For KSrCO3F (P-6m2), the task is to locate the biaxial strain in the (0001) plane that gives a volume per atom of 16.985 Å³, with a tolerance of 0.050 Å³. The runs are done with PBE in VASP 6.6.1. It is worth keeping in mind that the runs are limited to a fixed set of settings, namely -2, -1, 0, +1 and +2 %.

Our first run is at 0 %. It gives 16.734 Å³.

Our current result is too low. We know from physics that stretching a crystal usually gives it more volume. This points to +1 % as the next setting, and the calculation gives 17.007 Å³.

This is within the tolerance of the target, so the search ends here.